Among 14 crystals that contain magnesium, a crystal is sought whose density is 3.50 g/cm³, within 0.20 g/cm³. Each candidate is calculated in turn with PBE, using VASP 6.6.1.

The table below gives the known mean atomic mass of every candidate.

| candidate | mean atomic mass (u) |
|---|---|
| MgSn2O3 (P-4m2) | 52 |
| MgSi3N (Pm) | 25 |
| Mg3Re2 (Pm-3m) | 89 |
| Mg2Cd3Te5 (R3m) | 102 |
| MgTiF4 (P4/mmm) | 25 |
| MgCl6 (Fm-3m) | 34 |
| MgO (I4/mmm) | 20 |
| Mg3Te (Cu3Au type) | 50 |
| Mg4S (I4/mmm) | 26 |
| Mg6F (Pm-3m) | 24 |
| MgSi6C6 (P1) | 20 |
| MgF3 (P-6m2) | 20 |
| Mg3Zn2O5 (P1) | 28 |
| MgIr3As (Pm-3m) | 135 |

Previous calculations on crystals that contain magnesium show a tendency for the density to be higher when the mean atomic mass is higher, and this informs the selection.

The calculation for Mg6F, the first candidate, gives a density of 0.92 g/cm³. Since the result is too low, MgSn2O3 is chosen next for its higher mean atomic mass of 52 u. The result is 5.04 g/cm³. This is too high, so a crystal with a lower mean atomic mass is taken next: MgCl6, whose mean atomic mass is 34 u. It gives 1.91 g/cm³. A linear estimate places the target at a mean atomic mass of about 43 u. Among the remaining candidates, Mg3Te is nearest with 50 u, and its result is 3.38 g/cm³. This lies within the tolerance of the target, and the crystal is the one looked for. The search ends after four runs.